The aim is to find the pressure at which the minimum optical phonon frequency of N (C2/c) reaches 117.06 cm⁻¹, within 4.00 cm⁻¹. Calculations with r2SCAN+D3(BJ) in VASP 6.6.1 are used to answer this. At settings other than 0, 2, 4, 6 and 8 GPa, no runs could be done.

The search begins at 2 GPa, and the result there is 84.29 cm⁻¹.

This is too low, and one run does not show which way to go, so a second run is made at 6 GPa. It gives 116.54 cm⁻¹.

The difference from the target is within the tolerance, and the search was complete after two runs.